**A crystal with the wanted minimum direct gap among crystals that contain beryllium**

You want to know which of 11 crystals that contain beryllium comes to a minimum direct gap of 7.28 eV, give or take 0.40 eV. I work through them one at a time with GLLB-SC in GPAW. For the structures, I rely on relaxations done with PBEsol before the present calculations. I start from the known mean atomic mass of the candidates, listed here.

```
candidate	mean atomic mass (u)
Zn2Be2Te2SeS (P3m1)	64.38
BeCdNCl (P3m1)	42.72
BeS (zinc blende)	20.54
BeO (wurtzite)	12.51
BeSO4 (I-4)	17.51
BeSe (zinc blende)	43.99
BeTe (wurtzite)	68.31
BeCdTeSe (P3m1)	82.00
BeTe (zinc blende)	68.31
BeCdSeS (R3m)	58.11
BeHgS2 (R3m)	68.43
```

The choice follows a trend from earlier results for crystals that contain beryllium: a higher mean atomic mass mostly comes with a smaller minimum direct gap.

For BeCdTeSe, the first candidate, the minimum direct gap comes out at 2.25 eV.

Since the result lies below the target, I pick BeSe, whose mean atomic mass is lower at 43.99 u. It gives 6.05 eV.

The value is too low. Next is BeCdNCl, with a lower mean atomic mass of 42.72 u, and it gives 1.61 eV.

With BeCdNCl, the result gets worse instead of better, so the mean atomic mass does not settle everything. Since the result lies below the target, I pick BeO, whose mean atomic mass is lower at 12.51 u. It gives 11.29 eV.

A linear estimate places the target at a mean atomic mass near 25.02 u. Among the remaining crystals, BeS with 20.54 u is closest. It gives 7.48 eV.

It falls within the tolerance, so this crystal is the one, found after five runs.